From 11 crystals of space group P4/mmm that contain silver, a crystal is to be identified whose entropy at 298 K is 37.1 J/(K·mol of atoms), within 0.7 J/(K·mol of atoms). The entropy at 298 K is obtained one candidate at a time from PET-OMAD-S calculations in UPET. For each candidate, the volume per atom has already been calculated. The values are as follows.

```
candidate	volume per atom (Å³)
AgPt	15.65
SrAg	28.35
AgAu	16.75
Ag2BrCl	21.56
AlAg	16.27
AgRu3	14.15
Al3Ag	16.14
Sc2AgRh	17.54
NaAgCl2	20.84
AgIr3	14.69
Mg2AgAu	17.40
```

Earlier results for crystals of space group P4/mmm that contain silver show that those with a larger volume per atom mostly have a higher entropy at 298 K. This guides the choice of candidates. Starting with NaAgCl2, the calculated entropy at 298 K is 42.1 J/(K·mol of atoms). The result lies above the target. The next choice is therefore Sc2AgRh, whose volume per atom of 17.54 Å³ is smaller. Its result is 36.6 J/(K·mol of atoms). This crystal therefore satisfies the condition, and the search ends after two runs.